Which of 15 crystals that contain nitrogen has a Debye temperature of 478.8 K, within 20.0 K? The Debye temperature is calculated for one candidate at a time, with PET-OMat-S in UPET. Earlier calculations give the volume per atom for every candidate, as shown in the table.

| candidate | structure | volume per atom (Å³) |
|---|---|---|
| GaBN2 | P3m1 | 8.806 |
| AlInSbN | P3m1 | 22.201 |
| TaNbN2 | Cmc2_1 | 11.033 |
| Ga3AlN4 | P-43m | 11.469 |
| GaCd3N | Pm-3m | 20.198 |
| Hf5SiN8 | F-43m | 12.505 |
| Nb6MoN7 | R-3m | 10.934 |
| GaIn3As2N2 | Pm | 20.720 |
| ZrHf2WN4 | P-3m1 | 11.756 |
| VMoN2 | R-3m | 9.482 |
| V2SiN | P4/mmm | 11.848 |
| Hf3Sn3N8 | R3 | 15.639 |
| YSc5N6 | C2/m | 12.086 |
| Hf2TiCN2 | P3m1 | 11.306 |
| Y3Sc4AlN8 | Pm | 12.499 |

Within crystals that contain nitrogen, those with a larger volume per atom have mostly shown a lower Debye temperature in earlier results, and this guides the search.

We start with GaBN2, which gives 773.6 K.

Too high. A larger volume per atom should help, so Hf3Sn3N8 (15.639 Å³) comes next and yields 294.1 K.

Next comes Hf5SiN8, whose volume per atom of 12.505 Å³ is closest to the linear estimate of 13.007 Å³. Its result is 438.3 K.

A linear estimate based on the last two results points to a volume per atom of about 11.625 Å³, and ZrHf2WN4, the nearest remaining candidate at 11.756 Å³, yields 468.7 K.

The result is close enough to 478.8 K, so this crystal is the one the search was looking for.